We search 10 crystals that contain beryllium for one with a density of 6.2 g/cm³, within 0.2 g/cm³. Each candidate is calculated separately with PBE in VASP.

The table lists the known mean atomic mass of every candidate.

```
candidate          mean atomic mass (u)
ZnBe3Te4 (I4/mmm)                    75
Be2H3O (Amm2)                         6
BeCdO2 (P-6m2)                       38
ZrTa3Be (P4mm)                      129
Sr2BeTe3 (P3m1)                      95
Be4InN (P4/mmm)                      27
Be2WN3 (P-3m1)                       41
Be3CdS2 (P6/mmm)                     34
Be7Te (P-6m2)                        24
Be2S (Cmcm)                          17
```

In crystals that contain beryllium, a higher density mostly goes with a higher mean atomic mass, according to earlier results. This guides the search.

First candidate: Be7Te, with 3.4 g/cm³. Since the result is too low, the next candidate has a higher mean atomic mass: ZnBe3Te4, at 75 u, giving 6.1 g/cm³. The result meets the target of 6.2 g/cm³, so this is our crystal.